## Searching crystals that contain oxygen for a target minimum direct gap

Using PBEsol+D3 in SIESTA, we calculate the minimum direct gap of 12 crystals that contain oxygen one after another until one reaches 1.829 eV within 0.200 eV. The structures come from a prior relaxation with PBEsol.

The table collects the mean atomic mass of the candidates, which we know before starting.

| candidate | mean atomic mass (u) |
|---|---|
| Si2GeSnO8 (Cmm2) | 31.29 |
| SiO2 (P3_221) | 20.03 |
| LiH2IO (Cmcm) | 30.37 |
| LuGa2InO6 (R3) | 52.52 |
| KLaSn2O6 (P4/mmm) | 51.14 |
| Li3PO4 (Pnma) | 14.47 |
| LiAlO2 (P4_12_12) | 16.48 |
| Li2GeO3 (Cmc2_1) | 22.42 |
| GeO2 (P6_222) | 34.88 |
| LaGaO3 (R-3c) | 51.33 |
| Cd2As2O7 (C2/m) | 44.24 |
| LiH2ClO (Cmcm) | 12.08 |

We rely on earlier results for crystals that contain oxygen, in which a higher mean atomic mass mostly accompanies a smaller minimum direct gap, to select among the candidates.

Starting with Li2GeO3, we find a minimum direct gap of 3.760 eV. Being above the target, this points to a crystal with a higher mean atomic mass, and Cd2As2O7, at 44.24 u, yields 1.898 eV. The result identifies this crystal as the one sought.